Tuning the mean nearest-neighbour distance of AlCl3 (single layer) by biaxial strain in its plane

The aim of this series is to determine at which biaxial strain in its plane the mean nearest-neighbour distance of AlCl3 (single layer) reaches 2.3634 Å, within 0.0010 Å. Calculations with PBEsol in SIESTA 5.4.2 are used to answer this. Only the settings 0, +1, +2 and +3 % are open to calculation in the present work.

The initial run was made at 0 % and produced 2.3419 Å. The value obtained so far is too low. Since stretching a crystal usually moves its atoms apart, the next run was made at +1 %, which gives 2.3488 Å. On a straight-line estimate through the last two results, the target lies at about +3.1 %. The next run was therefore made at +3 %, the nearest possible setting, and gave 2.3636 Å. The tolerance is met, and the search is accordingly closed.

The runs described above are listed below in the order in which they were carried out.

| strain (%) | mean nearest-neighbour distance (Å) |
|---|---|
| 0 | 2.3419 |
| 1 | 2.3488 |
| 3 | 2.3636 |